### Finding the pressure that gives CdPtH6 (R-3) a target minimum direct gap

The target here is a minimum direct gap of 2.063 eV for CdPtH6 (R-3), accepted within 0.010 eV. Runs at different values of the pressure are calculated with PBEsol in VASP 6.6.1 until one meets it. Runs are available only at the following settings: 0, 1.5, 3 and 6 GPa.

Starting at 0 GPa, the calculation returns 2.304 eV. With the first run at the edge of the available settings already too high, the search can only continue in one direction. It proceeds to 3 GPa, where the result is 2.160 eV. The last two results define a straight line that reaches the target at about 5.0 GPa. Since the closest setting available is 6 GPa, the next run uses it and gives 2.066 eV. This value matches 2.063 eV within the tolerance, which ends the search.